The question addressed here is at which biaxial strain in the (001) plane the density of Ti2VWSi4 (Pmm2) reaches 6.45 g/cm³, within 0.01 g/cm³, and it is answered by PBE calculations in VASP 6.6.1. Calculations are available only at -2.25, -1.5, -0.75 and 0 %, so the answer can be given only in terms of these settings.

The first run, at 0 %, gives 6.35 g/cm³. The value obtained so far is too low, and since stretching a crystal usually lowers its density, the next run was placed at -0.75 %, which gave 6.39 g/cm³. This is closer to the target but still short of it, and the search therefore continues in the same direction at -1.5 %, which yields 6.42 g/cm³. From a straight line through the last two results, the target should be reached at about -2.25 %, and the run at the nearest available setting, -2.25 %, yields 6.45 g/cm³. The result is thus within the tolerance, which concludes the search after four runs.